For Cu2AgPt (R-3m), we searched for the strain along [0001] under uniaxial stress yielding a transverse strain of 0.496 % within 0.040 %, with each run calculated at the PET-OMAD-S level in UPET. Runs can be carried out only at -1.6, -0.8, +0.8 and +1.6 %, with no intermediate settings.

A first calculation at -0.8 % gives a value of 0.234 %.

So far the value is too low. It is known that a crystal that is stretched in one direction usually shrinks across it, and the search therefore continues with -1.6 %, for which we obtain 0.475 %. The result lies close enough to 0.496 % to fall within the tolerance, and no further runs are needed.